Our question: at what biaxial strain in the (001) plane does the in-plane stress of TiO2 (P4_2/mnm) reach 2.593 GPa, within 0.500 GPa? We answer it with PET-OMat-S calculations in UPET. Keep in mind that we cannot pick any setting we like. Runs exist for -1.5, -0.75, +0.75 and +1.5 % and nothing else.

Run one, at +1.5 %, gives 4.862 GPa. So far the value is too high. Since more stretching needs more tensile stress, the search moves to −0.75 %. That run gives −2.475 GPa.

Fit a straight line to the last two points. The target falls at roughly +0.80 %. So we run at +0.75 %, the nearest setting. We get 2.519 GPa. This is within the tolerance, and the search ends. In total we made three runs.